The aim is the pressure at which AlCu2Ag (F-43m) has a density of 8.191 g/cm³ (tolerance 0.020 g/cm³). Runs were done with PET-OMAD-S in UPET. The setting can only take the values 0, 1.5, 3 and 6 GPa.

A first run at 0 GPa yields 8.085 g/cm³.

Current result: too low. Pressure raises the density, so the correction points one way, and 1.5 GPa is the next run. It gives 8.178 g/cm³.

That is close enough to 8.191 g/cm³ to be within the tolerance, so no further runs are needed.